Which of 15 crystals of three elements has a formation energy of -0.96 eV/atom, within 0.10 eV/atom? The formation energy is calculated with PBEsol in VASP, one candidate at a time. Previous work has computed the mean nearest-neighbour distance for each candidate. The table collects these values.

| candidate | structure | mean nearest-neighbour distance (Å) |
|---|---|---|
| Ca3WO6 | P2_1/c | 2.04 |
| K4SnO4 | P-43m | 2.37 |
| In2TeO2 | I4/mmm | 2.41 |
| LiNbS3 | R-3c | 2.42 |
| Si4Ge3Sn5 | P3m1 | 2.51 |
| Fe7CoPt8 | Cmmm | 2.65 |
| SrCuP | P6_3/mmc | 2.62 |
| LuNbO4 | C2/c | 1.95 |
| CrWO6 | P2_1 | 1.71 |
| NiGeS2 | P-3m1 | 2.42 |
| MnCdO2 | P3m1 | 2.08 |
| LiNb2O5 | Pnma | 1.89 |
| LiMgF3 | Cmcm | 1.97 |
| Ag2AuPd | P-6m2 | 2.81 |
| CaHfFe4 | F-43m | 2.59 |

Earlier results for crystals of three elements show a pattern. Those with a larger mean nearest-neighbour distance mostly have a higher formation energy. That helps steer the search.

First up is Ca3WO6, with a result of -2.91 eV/atom.

The result is too low. The next pick is CaHfFe4, with a larger mean nearest-neighbour distance of 2.59 Å. It returns 0.02 eV/atom.

By a linear estimate, the target sits at a mean nearest-neighbour distance of about 2.41 Å. The best match left is In2TeO2, whose mean nearest-neighbour distance is 2.41 Å. The calculation gives -0.95 eV/atom.

This crystal matches -0.96 eV/atom closely enough. The search is over.